For TiSiC2 (P6_3mc), the minimum direct gap is to reach 1.585 eV, within 0.004 eV. The pressure needed for this is found with HSEsol calculations in VASP 6.6.1. Before these calculations, the structures were relaxed with PBE. Values can be obtained at 0, 4, 8 and 12 GPa, but not in between.

At 0 GPa, the first run gives 1.637 eV.

Too high a result at the end of the range leaves only one direction open. The first run gave such a result. The next run therefore uses 8 GPa. It yields 1.583 eV.

This is within the tolerance. The search ends here.